Search among crystals that contain arsenic for a crystal with the wanted minimum direct gap

This search looks for a crystal with a minimum direct gap of 1.20 eV, within 0.09 eV, among 12 crystals that contain arsenic. Each candidate in turn gets a G0W0@PBE calculation in VASP 6.6.1. The crystal structures come from a prior relaxation with LDA.

Below, each candidate appears with its known mean atomic mass.

| candidate | mean atomic mass (u) |
|---|---|
| Al2SbAs (P3m1) | 62.7 |
| GaAlAs2 (P3m1) | 61.6 |
| AlIn2SbAs2 (Imm2) | 88.0 |
| Al2AsP (R3m) | 40.0 |
| Al2SbAs (R3m) | 62.7 |
| AlAs (wurtzite) | 51.0 |
| GaIn2AsP2 (P3m1) | 72.7 |
| Al3In2As5 (R3m) | 68.5 |
| CaBe2As2 (P-3m1) | 41.6 |
| Al2GaAsP2 (P3m1) | 43.4 |
| In2AsP (P-4m2) | 83.9 |
| BAs (zinc blende) | 42.9 |

Among crystals that contain arsenic, a higher mean atomic mass mostly goes with a smaller minimum direct gap, according to earlier results. The search uses this to choose among the candidates.

We start with GaAlAs2, which gives 1.71 eV.

The result lies above the target. We move to a higher mean atomic mass and take Al3In2As5 (68.5 u), which yields 1.55 eV.

From a straight line through the two latest points, the target lies at a mean atomic mass of about 83.6 u. Among the rest, In2AsP with 83.9 u is closest. It returns 0.78 eV.

Joining the last two results by a straight line gives a mean atomic mass of roughly 75.5 u. We take GaIn2AsP2 (72.7 u), the nearest candidate left, and obtain 1.25 eV.

With 1.25 eV, GaIn2AsP2 falls within the tolerance, and the search stops after four runs.